We look for the share of Zr replaced by Hf that brings the formation energy of CaZrS3 (Pnma) to -1.745 eV/atom, with a tolerance of 0.001 eV/atom. The calculations use MACE-MPA-0 as implemented in MACE. Runs are only possible at the following settings: 0, 25, 50, 75 and 100 %.

The first run, at 75 %, gives -1.752 eV/atom. The result lies below the target. To learn which way to go, we add a run at 50 %, which gives -1.745 eV/atom. Since this lies within the tolerance, no further runs are needed.